We searched for the share of S replaced by N at which the lattice parameter a of LaSO (Cmce) equals 13.248 Å to within 0.010 Å. All runs used PET-OMat-S as implemented in UPET. Only the settings 0, 8.33, 12.5 and 25 % can be computed.

A first calculation at 25 % yielded 13.080 Å. The search began at an extreme setting. That run gave a value below the target. All remaining candidates therefore lie on one side. The next run, at 8.33 %, gives 13.327 Å. From the last two runs, a linear estimate puts the target at about 13.7 %. The run at the nearest setting, 12.5 %, yielded 13.246 Å. This lies within the tolerance of the target value. No further runs are needed.